Choosing the strain along [1-100] under uniaxial stress for Ga2SeS (P6_3mc) to reach a set mean nearest-neighbour distance

Which strain along [1-100] under uniaxial stress gives Ga2SeS (P6_3mc) a mean nearest-neighbour distance of 2.3979 Å, within 0.0005 Å? To find out, we ran PBEsol+D3 calculations in GPAW at several settings. The available settings for this search are -2, -1, 0, +1 and +2 %, so the answer has to be taken from these alone.

At 0 %, the starting point, the result is 2.3966 Å. With the value too low, the choice of the next setting follows from the fact that stretching a crystal usually moves its atoms apart. Accordingly, +1 % is tried next, and it yields 2.3979 Å. This lies within the tolerance, which completes the search.